One candidate at a time, PBEsol calculations in VASP give the mean nearest-neighbour distance of 13 crystals that contain nickel, until one reaches 2.4008 Å within 0.0200 Å.

Known values of the mean atomic mass for the candidates:

| candidate | structure | mean atomic mass (u) |
|---|---|---|
| NiCu2Pt | F-43m | 95.22 |
| MnNi2Sn | Heusler | 72.76 |
| HfVNiSi2 | I-4m2 | 68.86 |
| Fe3Ni2Pd | C2/m | 65.22 |
| NiPtSi | P-62m | 93.95 |
| Na4Cr2NiPdF14 | C2/m | 28.50 |
| Cr4FeNiS8 | F-43m | 41.36 |
| Li2ZrNiS4 | P2/m | 36.50 |
| FeNiHgPb | P4mm | 130.58 |
| Fe6NiGe | P4/mmm | 58.30 |
| NiCu2WO6 | R3 | 46.56 |
| Mn2Fe5Ni | Amm2 | 55.97 |
| Mn3NiO | P4/mmm | 47.90 |

The choice is guided by earlier results for crystals that contain nickel: where the mean atomic mass is higher, the mean nearest-neighbour distance is mostly larger as well.

First, NiCu2WO6 is calculated: 1.9336 Å.

This is too low, so a crystal with a higher mean atomic mass is next: NiCu2Pt, at 95.22 u. It gives 2.5111 Å.

A straight line through the last two results puts the target at a mean atomic mass of about 85.93 u. Of those left, NiPtSi comes nearest (93.95 u) and gives 2.3870 Å.

This crystal satisfies the target within tolerance and is the one sought.